## Finding a crystal with a target longitudinal speed of sound among crystals of space group C2/m

I ask which of 14 crystals of space group C2/m has a longitudinal speed of sound of 2.469 km/s, within 0.090 km/s, and calculate the longitudinal speed of sound one candidate at a time with PET-OMat-S in UPET.

Below, the candidates are listed with their mean atomic mass, which is already known.

```
candidate,mean atomic mass (u)
Hf2W3Si10,79.29
Nb3V2N5,45.06
Zr2HfCN2,66.83
CoNi4Si10,38.30
Fe3NiPt2,102.73
GeBiSbTe4,130.54
Y5Al3N8,39.85
Hf2TiNbO8,52.15
V3CrO8,27.73
Co2PtIr,126.29
Fe5CoNi4,57.29
ZrHf2TiN4,69.01
Ta4NbCrC4,91.67
W6C5,105.74
```

In earlier results for crystals of space group C2/m, candidates with a higher mean atomic mass mostly showed a lower longitudinal speed of sound. I choose the next candidate accordingly. I start with CoNi4Si10, whose longitudinal speed of sound comes out as 6.496 km/s. The value lies above the target, so I select GeBiSbTe4, with a higher mean atomic mass of 130.54 u. I find 2.526 km/s. This crystal matches the target of 2.469 km/s within the tolerance, so it is the one I was looking for. The search took two runs.